Question: which of 11 crystals that contain zinc has a minimum direct gap of 3.831 eV, within 0.100 eV? The minimum direct gap is calculated with optB88-vdW in SIESTA, one candidate at a time. Before these calculations, each structure was relaxed with PBEsol.

The table lists the known mean atomic mass of each candidate.

| candidate | structure | mean atomic mass (u) |
|---|---|---|
| MgZn3Se2S2 | P3m1 | 55.3 |
| MgZnHg3Te5 | Imm2 | 132.9 |
| La2ZnSiO6 | P4/mmm | 46.7 |
| ZnP2O6 | Cc | 24.8 |
| BaZnSO | Cmcm | 62.7 |
| HfZnO3 | R3c | 58.4 |
| MgZnPI | P3m1 | 61.9 |
| MgZnSi2O6 | Cm | 24.2 |
| Zn3Cd3SeS5 | Cm | 64.4 |
| Mg5Zn2O7 | R-3m | 26.0 |
| ZnSiN2 | R3m | 30.4 |

In earlier results for crystals that contain zinc, mean atomic masses and minimum direct gaps mostly move in opposite directions. A higher mean atomic mass thus suggests a smaller minimum direct gap.

The first candidate is MgZnHg3Te5. Its minimum direct gap comes out as 0.280 eV. The value falls short of the target, so the choice moves to a lower mean atomic mass. HfZnO3 (58.4 u) gives 3.819 eV. This matches the target of 3.831 eV, so this crystal is the one sought. The search ends after two runs.